Which biaxial strain in the (10-10) plane gives Zr3N2 (R-3c) a mean nearest-neighbour distance of 2.2715 Å, within 0.0010 Å? Calculations with SevenNet-l3i5 in SevenNet settle this. The workflow accepts only -1.5, -1, -0.5 and 0 % as settings, so the answer has to come from this list.

Starting at 0 %, we obtain 2.2786 Å.
So far the result is too high. We know that stretching a crystal usually moves its atoms apart, so the next run uses −0.5 % and gives 2.2710 Å.
That is within the tolerance, so no further runs are needed.